Selection of a crystal with a required density from crystals that contain carbon

The question addressed here is which of 11 crystals that contain carbon reaches a density of 12.4 g/cm³, with a tolerance of 0.3 g/cm³. It is answered by calculating the density with r2SCAN in GPAW, candidate by candidate. The following table lists the candidates together with their mean atomic mass, which is already known.

```
candidate   structure  mean atomic mass (u)
TiNbAlC         P-3m1                  44.9
Hf2Ta2NbC5       Imm2                  87.2
Ge3C           P6_3mc                  57.5
HfTaC2         P4/mmm                  95.9
Si3Ge4C          P3m1                  48.3
Ge11C            P3m1                  67.6
Si5C3            P3m1                  22.1
Ge3Sn2C7         P3m1                  44.9
TaAlCN           P3m1                  58.5
TiTaCN            R3m                  63.7
TiWC2            Pmm2                  63.9
```

For crystals that contain carbon, previous results show a tendency for the density to be higher where the mean atomic mass is higher. This is used to guide the search.

For the first candidate, HfTaC2, the calculation yields 13.5 g/cm³.

With the value too high, Hf2Ta2NbC5 is chosen next for its lower mean atomic mass of 87.2 u. The calculation returns 12.4 g/cm³.

The result is within the tolerance, and the search ends with this crystal.